Searching crystals of four elements for a given band gap

We want to find, among 8 crystals of four elements, one with a band gap of 2.71 eV (within 0.10 eV). Each candidate is calculated in turn using WC in ABINIT. Before these calculations, the structures had been relaxed with a different method, PBEsol. As a guide, the mean atomic mass of all candidates is listed here.

```
candidate,mean atomic mass (u)
TaCu3Te2Se2 (Cmm2),98
Sc2AlInO6 (Cm),33
AlRuBi2O6 (Fm-3m),64
RbLiMgF4 (P4/mmm),28
In4SbAs2P (Cm),95
BaMoP2O8 (C2/m),35
TiZnBi2O6 (R3),63
LiInW2O8 (P2),51
```

For crystals of four elements, earlier results show that those with a higher mean atomic mass mostly have a smaller band gap. That helps decide which candidate to try next. For the first calculation I took AlRuBi2O6. The result is 0.00 eV. This is too low. Going to a lower mean atomic mass leads to RbLiMgF4, at 28 u, which gives 5.64 eV. From a straight line through the two most recent results, the target should sit at a mean atomic mass of about 47 u. The best match left is LiInW2O8 at 51 u, giving 3.05 eV. The value is above the target. A crystal with a higher mean atomic mass is needed, so I took TiZnBi2O6 (mean atomic mass of 63 u), and it gives 2.70 eV. With this result the crystal counts as a match for 2.71 eV, and no further candidates need to be checked.